How the pressure sets the maximum zone-centre phonon frequency without LO shift of Sn2TeS (P4/mmm)

This section asks which pressure gives Sn2TeS (P4/mmm) a maximum zone-centre phonon frequency without LO shift of 102 cm⁻¹, within 1 cm⁻¹. Each run is an RPBE calculation in VASP. We can run calculations at 0, 0.5, 1 and 2 GPa, and at no other settings.

A first calculation at 2 GPa yields 104 cm⁻¹. Next came 0.5 GPa, which gave 95 cm⁻¹. It was chosen because the first run, made at the outermost setting, had produced a value that was too high, leaving only the settings on one side. With the target bracketed by 0.5 GPa and 2 GPa, a run at 1 GPa is the natural next step, and it gives 98 cm⁻¹. Between 1 GPa and 2 GPa, which sit next to each other among the available settings, the result crosses the target of 102 cm⁻¹. Neither one falls within the tolerance, though, so the search stops without a match. 2 GPa comes closest with 104 cm⁻¹, and a straight line between the two would hit the target near 1.67 GPa.